# The biaxial strain in the (0001) plane required for a target Fermi velocity in ZrTi2 (P6/mmm)

At which biaxial strain in the (0001) plane does ZrTi2 (P6/mmm) attain a Fermi velocity of 2.54 ×10⁵ m/s, to within 0.01 ×10⁵ m/s? This was determined from PBEsol calculations performed with Quantum ESPRESSO. Calculations are available only at the following settings: 0, +0.5, +1 and +1.5 %.

An initial calculation at +1 % yields 2.40 ×10⁵ m/s. The result is too low. Because one run does not reveal the trend, a further calculation at +1.5 % was carried out, giving 2.33 ×10⁵ m/s. The straight line through the last two points meets the target at roughly 0.00 %. We therefore ran 0 %, the nearest available setting, and obtained 2.53 ×10⁵ m/s. The result is within the tolerance, so no further runs were required.

All of the calculations discussed in this section are listed below in the order of execution.

| strain (%) | mean Fermi velocity (×10⁵ m/s) |
|---|---|
| 1 | 2.40 |
| 1.5 | 2.33 |
| 0 | 2.53 |